**Finding the biaxial strain in the (0001) plane that gives AlCuO2 (R-3m) the wanted in-plane stress**

This search concerns AlCuO2 (R-3m). We want the biaxial strain in the (0001) plane at which its in-plane stress is 4.89 GPa, within 0.60 GPa. All runs use PBEsol in VASP 6.6.1. The available settings are -1.6, -0.8, +0.8 and +1.6 %. No other values can be used.

First we calculate at -0.8 %. This gives -2.87 GPa. The current value is too low. Because more stretching needs more tensile stress, the next setting is +1.6 %. This run gives 5.18 GPa. This is close enough to 4.89 GPa. We stop after two runs. An interpolation between the runs puts exactly 4.89 GPa at about +1.514 %.